# Finding the share of Ag replaced by Pd that gives CoAg (R-3m) a desired lattice parameter c

Suppose we need the lattice parameter c of CoAg (R-3m) to be 13.283 Å, within 0.020 Å. Calculations with EAM in LAMMPS tell us which share of Ag replaced by Pd achieves this. Calculations are available only at the following settings: 0, 25, 50, 75 and 100 %.

The search opens with a run at 100 %, which gives 12.881 Å.
The opening run was placed at the edge of the range of settings. Its result fell short of the target, which leaves only the settings on one side to explore. Moving to 75 % gives 12.964 Å.
We are closer but not there yet, so the next run goes further, to 25 %. It yields 13.166 Å.
That moved in the right direction without reaching the target. A run further on, at 0 %, gives 13.293 Å.
Since this agrees with 13.283 Å within the tolerance, the search is complete after four runs.

Each run mentioned above appears in the table that follows, listed in the sequence in which it was made.

```
share replaced (%)   c (Å)
100                 12.881
75                  12.964
25                  13.166
0                   13.293
```